## Finding the strain along [111] under uniaxial stress that gives ErAuSn (half-Heusler) a target transverse strain

The target is a transverse strain of 0.583 % for ErAuSn (half-Heusler), within 0.060 %. We calculate with PBEsol in VASP to locate the strain along [111] under uniaxial stress that gives it. Runs are available at -2, -1, +1 and +2 % and at no other setting.

The search begins at −1 %, which gives 0.405 %. With the value too low, the study turns to the side that the physics favours, because a crystal that is stretched in one direction usually shrinks across it. It runs −2 % and obtains 0.624 %. That meets the target of 0.583 % within the tolerance, and the search stops after two runs.